From a set of 15 crystals that contain arsenic, a crystal with a Debye temperature of 250.5 K, within 10.0 K, is to be found by successive SevenNet-l3i5 calculations with SevenNet 0.13.0.

For every candidate, the mean atomic mass is already available and is listed below.

| candidate | mean atomic mass (u) |
|---|---|
| In3As2P (I-4m2) | 87.55 |
| Y4As2S3 (P-6m2) | 66.85 |
| Al3BAs2P2 (Pmm2) | 37.94 |
| Al5AsP4 (Imm2) | 33.37 |
| Al2GaBAs4 (Cm) | 54.27 |
| GaBSbAs (R3m) | 69.30 |
| CsSrFe4As4 (C2/m) | 74.36 |
| Sr2NiCuAs2 (P-6m2) | 74.55 |
| Cd2Si2SbAs3 (C2) | 78.44 |
| YAsO4 (I4_1/amd) | 37.97 |
| InTlAs2 (P-4m2) | 117.26 |
| CoHgAsBr (P3m1) | 103.59 |
| Al2In3As3P2 (Cm) | 68.51 |
| AlB2As3 (Imm2) | 45.56 |
| Au2AsPO8 (C2) | 52.32 |

Among crystals that contain arsenic, a lower Debye temperature has mostly been found together with a higher mean atomic mass in earlier work. The selection is guided accordingly.

1. The search begins with Cd2Si2SbAs3, for which a Debye temperature of 211.0 K is calculated.
2. Since this result is too low, a crystal with a lower mean atomic mass is selected next: GaBSbAs, with 69.30 u, which gives 276.7 K.
3. The target is estimated at a mean atomic mass of about 72.94 u by a straight line through the last two points, and CsSrFe4As4, with 74.36 u, is the closest remaining choice. It gives 246.7 K.

The target of 250.5 K is thus met by this crystal, and no further candidates were examined.